## Finding the biaxial strain in the (001) plane that gives Cs2TlBiBr6 (Fm-3m) a chosen minimum direct gap

The question here is at which biaxial strain in the (001) plane the minimum direct gap of Cs2TlBiBr6 (Fm-3m) reaches 1.906 eV, within 0.020 eV. We answer it with HSE06@PBE calculations in GPAW 26.7.0. One thing to keep in mind is that the structures were relaxed with PBE before these calculations were done. Keep in mind that runs are possible only at -2.4, -1.6, -0.8 and 0 %, and at no other setting.

A first run at 0 % gives 2.246 eV. Starting at the edge of the available settings gave a value above what we want. Nothing lies past that edge, so the search can only continue inward, with −0.8 %. That run gives 2.138 eV. If we draw a straight line through the last two points, it hits the target near −2.52 %. So we run at −2.4 %, the closest available setting, and get 1.896 eV. That is within the tolerance, and the search stops after three runs.